**Candidates with a given maximum zone-centre phonon frequency without LO shift from crystals of the Cu3Au type that contain nickel**

Using PET-OMat-S in UPET 0.3.1, the maximum zone-centre phonon frequency without LO shift is calculated candidate by candidate until one of the 14 crystals of the Cu3Au type that contain nickel comes within 5.0 cm⁻¹ of 309.4 cm⁻¹. Already available for all candidates is the mean atomic mass, given in this table.

| candidate | mean atomic mass (u) |
|---|---|
| Ni3Au | 93.26 |
| Ni3Ge | 62.18 |
| NiAu3 | 162.40 |
| Ni3P | 51.76 |
| TiNi3 | 55.99 |
| AlNi3 | 50.77 |
| Ni3Pd | 70.62 |
| Ni3Si | 51.04 |
| Fe3Ni | 56.56 |
| Mn3Ni | 55.88 |
| Ni3Pt | 92.79 |
| NiAg3 | 95.58 |
| CoNi3 | 58.75 |
| NiPt3 | 160.98 |

For crystals of the Cu3Au type that contain nickel, earlier results suggest that the maximum zone-centre phonon frequency without LO shift is mostly lower where the mean atomic mass is higher. Candidates are chosen with this in mind.

A first calculation for Ni3Au yields a maximum zone-centre phonon frequency without LO shift of 244.2 cm⁻¹. The result falls short of the target. Moving to a lower mean atomic mass, the next candidate is AlNi3 (50.77 u), which gives 331.4 cm⁻¹. By a linear estimate from the last two results, the target corresponds to a mean atomic mass of about 61.49 u. Among those left, Ni3Ge is nearest with 62.18 u. It gives 286.5 cm⁻¹. Following a straight line through the previous two results, a mean atomic mass of about 56.36 u should hit the target. The candidate nearest to that is Fe3Ni (56.56 u), giving 308.2 cm⁻¹. This crystal is the one that was looked for, found after four runs.